This search covers 13 crystals of space group Pmn2_1 that contain nitrogen and targets a density of 4.538 g/cm³ within 0.300 g/cm³. The density is calculated for each candidate in turn, with SevenNet-l3i5 in SevenNet.

We list the known mean atomic mass for each candidate here.

```
candidate  mean atomic mass (u)
HfTiN                        80
Al3InN4                      31
NbMoCN                       54
Zn3WN4                       55
Zn3MoN4                      44
AlBN2                        16
InAlN2                       42
Ga2AsN                       57
NbWCN                        76
ZrHfN                        95
GaAlN2                       31
In2AsN                       80
TaNbCN                       75
```

We are guided by a trend from earlier results for crystals of space group Pmn2_1 that contain nitrogen: a higher mean atomic mass mostly comes with a higher density. Our first calculation, for AlBN2, yields 3.354 g/cm³. The value is too low, and Al3InN4, having a higher mean atomic mass of 31 u, is therefore examined. It gives 4.424 g/cm³. The target is met by Al3InN4, with 4.424 g/cm³, after two runs.